Identification of a crystal with a given shear modulus among crystals that contain platinum

Calculations with WC in SIESTA are made, one candidate after another, to find which of 11 crystals that contain platinum reaches a shear modulus of 33.42 GPa within 2.00 GPa. Listed below is the mean nearest-neighbour distance of each candidate, as found in earlier calculations.

```
candidate             mean nearest-neighbour distance (Å)
Ti2Pt (antifluorite)                               2.6225
PtSn2 (fluorite)                                   2.8156
Al2Pt (antifluorite)                               2.5738
CuPtSn2 (P-3m1)                                    2.6714
PdPt3 (Cu3Au type)                                 2.7648
PtTeS (F-43m)                                      2.4963
Ga2Pt (antifluorite)                               2.5816
Li2Pt (P6/mmm)                                     2.4927
Pd3Pt (Cu3Au type)                                 2.7510
Pt3Ru (Cu3Au type)                                 2.7485
InPt3 (Cu3Au type)                                 2.8348
```

The selection is guided by a trend found earlier for crystals that contain platinum: those with a larger mean nearest-neighbour distance tend to have a higher shear modulus.

The search begins with Pd3Pt. Its shear modulus is calculated to be 58.88 GPa. The value lies above the target. The search therefore turns to Ti2Pt, whose mean nearest-neighbour distance of 2.6225 Å is smaller, and obtains 22.30 GPa. According to a linear estimate, a mean nearest-neighbour distance of approximately 2.6616 Å should meet the target. The nearest of the remaining crystals is CuPtSn2, whose mean nearest-neighbour distance is 2.6714 Å, and the calculation gives 35.08 GPa. This crystal therefore meets the requirement, and the search ends.